Our goal here: a band gap of 3.69 eV for SiO2 (P3_221), within 0.01 eV, by choosing the right thickness of a film with (0001) faces. All runs are done with PBEsol in VASP. Calculations are limited to this set: 5.4, 9.1, 12.7 and 16.3 Å.

The first setting is 12.7 Å, which gives 3.76 eV.

Too high so far. To see which way the value moves, we try 9.1 Å and get 3.69 eV.

At 9.1 Å the value is 3.69 eV, which is close enough to 3.69 eV. This took two runs.